Calculations with PBE in Quantum ESPRESSO are used to find which of 10 point defects in crystals that contain indium reaches a substitution energy of 2.39 eV, within 0.10 eV. We go through the candidates one by one. The distance to the site's neighbours of each candidate has been calculated before. These results are collected below.

```
candidate	crystal structure	defect	mean distance to neighbours (Å)
In4AsN3	P-43m	P-doped, cell of 32 atoms	2.57
GaInCu2O4	P-3m1	Pb-doped, cell of 32 atoms	2.34
Y2Sc3In2N7	Imm2	Pb-doped, cell of 28 atoms	2.49
Cs2NaInF6	Fm-3m	K-doped, cell of 40 atoms	2.51
CaIn2	P6_3/mmc	Sr-doped, cell of 36 atoms	3.58
InAs	zinc blende	Al-doped, cell of 32 atoms	2.52
AlInCdO4	R3m	Ga-doped, cell of 28 atoms	1.98
In3Sb2P	P3m1	Sn-doped, cell of 24 atoms	2.80
TaInSi2O8	I-4m2	Pb-doped, cell of 48 atoms	2.35
GaIn2As2P	P3m1	Mg-doped, cell of 24 atoms	2.57
```

In earlier results for point defects in crystals that contain indium, crystals with a larger distance to the site's neighbours mostly show a lower substitution energy. The choice of candidate follows this trend.

We start the search with P-doped In4AsN3 and obtain -0.84 eV. The value is below the target. We therefore choose Ga-doped AlInCdO4, which has a smaller distance to the site's neighbours of 1.98 Å, and obtain 2.61 eV. That is too high, so next we pick a crystal with a larger distance to the site's neighbours: Pb-doped GaInCu2O4, at 2.34 Å. It gives 2.43 eV. The result lies within the tolerance, so we have found the crystal we wanted after three runs.